BeS (wurtzite): determination of the pressure that yields a specified minimum optical phonon frequency

This section determines the pressure required for BeS (wurtzite) to reach a minimum optical phonon frequency of 152.8 cm⁻¹ within 2.0 cm⁻¹. All runs were performed in Quantum ESPRESSO 7.5 at the PBE level. Runs can be carried out at 0, 5, 10 and 20 GPa and at no other settings.

The first run, at 0 GPa, gave 161.4 cm⁻¹. A value that was too high was obtained with the first run, which used an extreme setting. Settings on one side only are left to be tried. 10 GPa was run next and yielded 157.6 cm⁻¹.

A linear estimate from the last two results places the target near 22.6 GPa. The closest available setting is 20 GPa, which gave 149.7 cm⁻¹. Neither 10 GPa nor 20 GPa gives a result within the tolerance of the target, although 152.8 cm⁻¹ lies between the two. No further settings are available between them. The best result is 149.7 cm⁻¹, obtained with 20 GPa, and the target corresponds to about 16.1 GPa on a straight line between the two results.